This section asks which of 9 single layers that contain sulfur reaches a minimum direct gap of 0.74 eV, to within 0.03 eV. Candidates are calculated one by one with rVV10 in the unnamed plane-wave code. Earlier calculations give the mean nearest-neighbour distance of every candidate. These values are collected in the table below.

```json
[
  {"candidate": "PdS2", "mean nearest-neighbour distance (Å)": 2.2035},
  {"candidate": "ZrSnS4", "mean nearest-neighbour distance (Å)": 2.5893},
  {"candidate": "MoSeS", "mean nearest-neighbour distance (Å)": 2.4753},
  {"candidate": "CdSnSeS", "mean nearest-neighbour distance (Å)": 2.6361},
  {"candidate": "AgBP2S6", "mean nearest-neighbour distance (Å)": 2.0593},
  {"candidate": "Bi4Sb2Te8S", "mean nearest-neighbour distance (Å)": 3.0732},
  {"candidate": "SbS2", "mean nearest-neighbour distance (Å)": 2.3268},
  {"candidate": "Sn4Se7S", "mean nearest-neighbour distance (Å)": 2.7311},
  {"candidate": "In2SiS3", "mean nearest-neighbour distance (Å)": 2.3970}
]
```

Within single layers that contain sulfur, earlier results show a trend. Those whose mean nearest-neighbour distance is larger mostly have a minimum direct gap that is smaller. This trend guides which candidate is taken next.

Beginning with PdS2, the calculated minimum direct gap is 1.60 eV. Since the result lies above the target, a crystal with a larger mean nearest-neighbour distance is taken next: Sn4Se7S, at 2.7311 Å, which gives 0.72 eV. This value is within the tolerance. The search thus ends after two runs with this crystal.